This page records a search for the number of layers that brings the ionisation energy of GeBiTe3 (P-31m) to 5.178 eV (tolerance 0.020 eV), using rVV10 in the unnamed code. Runs are possible at 1, 2, 3 and 4 layers and at no other settings.

First run: 4 layers, result 5.083 eV.

Since the starting setting was already an extreme one and the result was too low, I could only move in one direction. The next run, with 3 layers, gives 5.122 eV.

Not far enough yet, so the next run is further along at 2 layers, which gives 5.188 eV.

That is close enough to 5.178 eV, so I ended the search here.